At what biaxial strain in the (11-20) plane does GaAlSb2 (P3m1) attain a minimum optical phonon frequency of 36.2 cm⁻¹, to within 0.2 cm⁻¹? Calculations with PET-OMat-S in UPET 0.3.1 are used to answer this. Within this study, a crystal can be evaluated at -4.5, -3, -1.5 and 0 % only.

The search begins at -1.5 %, where the result is 41.2 cm⁻¹. This is above the target, and a single run does not show in which direction to move. A second run is therefore made at 0 %, giving 45.8 cm⁻¹.

A linear estimate from the last two runs places the target near -3.1 %. The closest setting available is -3 %, which yields 36.3 cm⁻¹. This is within the tolerance around the target, and no further runs are needed. The search required three runs in total.

All runs of this study are tabulated below in the order of their execution.

| strain (%) | min. optical phonon at Γ (cm⁻¹) |
|---|---|
| -1.5 | 41.2 |
| 0 | 45.8 |
| -3 | 36.3 |